We want to find the share of Si replaced by Ge at which Si5SnN8 (Pm) has a lattice parameter b of 3.138 Å, give or take 0.008 Å. To get there we run r2SCAN calculations in the unnamed code. Keep in mind that runs are possible only at 0, 40, 60, 80 and 100 %, and at no other setting.

Starting at 80 %, we get 3.105 Å. That is too low, and from one run we can't tell which way to go. So we try 40 % as well, which gives 3.046 Å. We moved away from the target there. So the next run is on the other side, at 100 %, and gives 3.136 Å. This is close enough to 3.138 Å, and we can stop after three runs.

For reference, the table collects all of those runs in sequence.

```
share replaced (%)  b (Å)
80                  3.105
40                  3.046
100                 3.136
```